Finding a suitable density among crystals that contain iron

This example shows how to search 9 crystals that contain iron for a density of 17.9 g/cm³, to within 0.2 g/cm³, by calculating the density of one candidate at a time with r2SCAN in GPAW. For every candidate we already know the mean atomic mass, as shown in the following table.

```json
[
  {"candidate": "MnFeP", "structure": "P-62m", "mean atomic mass (u)": 47.25},
  {"candidate": "FePt3", "structure": "Cu3Au type", "mean atomic mass (u)": 160.27},
  {"candidate": "FeAg", "structure": "CsCl type", "mean atomic mass (u)": 81.86},
  {"candidate": "TiFe2Sn", "structure": "Heusler", "mean atomic mass (u)": 69.57},
  {"candidate": "TaFe3", "structure": "Fm-3m", "mean atomic mass (u)": 87.12},
  {"candidate": "NaY2FeO6", "structure": "R-3", "mean atomic mass (u)": 35.26},
  {"candidate": "ZrFe6Ge6", "structure": "P6/mmm", "mean atomic mass (u)": 66.31},
  {"candidate": "NbFeSb", "structure": "half-Heusler", "mean atomic mass (u)": 90.17},
  {"candidate": "FeCoNi2B4", "structure": "Pm", "mean atomic mass (u)": 34.43}
]
```

For crystals that contain iron, earlier results suggest that the density is mostly higher where the mean atomic mass is higher. This is our guide in choosing the next candidate.

We begin with ZrFe6Ge6, which gives a density of 7.9 g/cm³.

That is too low, so we pick a crystal with a higher mean atomic mass: FePt3, whose mean atomic mass is 160.27 u. It gives 18.0 g/cm³.

This is within the tolerance, so this crystal is the one we were looking for.